The question considered is which biaxial strain in the (0001) plane brings the strain normal to the plane of VInP2Br2 (P-6m2) to -0.107 %, with a tolerance of 0.030 %. It is answered by PBE+D3(BJ) calculations in VASP. The search is restricted to the computed settings, namely -1, -0.5, +0.5 and +1 %.

At -1 %, the initial calculation yields 0.236 %. As a crystal that is stretched in a plane usually gets thinner across it, and the value obtained so far was too high, the search continued with -0.5 %. The result was 0.119 %.

A linear estimate from the last two results places the target near +0.47 %. The closest setting, +0.5 %, gives -0.120 %. This is within the tolerance, and the search ends here.